Using rev-vdW-DF2 in Quantum ESPRESSO 7.5, we look for the biaxial strain in the (0001) plane at which the minimum direct gap of WSe2 (P6_3/mmc) equals 1.615 eV to within 0.010 eV. The choice is limited to -0.75, 0, +0.75 and +1.5 %. Runs at other settings are not possible.

The first run, at 0 %, gives 1.517 eV. This is too low, and one run does not tell us which way to go, so a second run is made at +1.5 %. It gives 1.344 eV. Drawing a straight line through the last two results, we expect the target at about -0.85 %. The nearest setting we can use is -0.75 %, and it gives 1.613 eV. This meets the target of 1.615 eV within the tolerance, so no further runs are needed.